Calculations with r2SCAN in VASP, one candidate at a time, are to find which of 16 crystals of the CsCl type has a maximum zone-centre phonon frequency without LO shift of 219 cm⁻¹ within 10 cm⁻¹.

The bulk modulus of each candidate, known from earlier calculations, is listed below.

```
candidate  bulk modulus (GPa)
FeSi                      269
TiAu                      147
CdAg                       89
YHg                        74
TiCo                      161
TlI                        20
FeCo                      199
GaCo                      202
ThP                       110
ScCu                       96
KBr                        19
AlCo                      199
CuPd                      174
LaIn                       52
LuIr                      164
LaHg                       55
```

The choice is guided by earlier results for crystals of the CsCl type, in which the maximum zone-centre phonon frequency without LO shift is mostly higher where the bulk modulus is higher.

1. Starting with CdAg, the result is 132 cm⁻¹.
2. This result is too low, so a crystal with a higher bulk modulus is taken next: LuIr, with a bulk modulus of 164 GPa. It gives 138 cm⁻¹.
3. Since the result is too low, GaCo is taken next, with its higher bulk modulus of 202 GPa. It gives 244 cm⁻¹.
4. Since the result lies above the target, the next candidate should have a lower bulk modulus. The choice is CuPd (174 GPa), giving 215 cm⁻¹.

The crystal sought is thus found, its value meeting the target of 219 cm⁻¹ within the tolerance.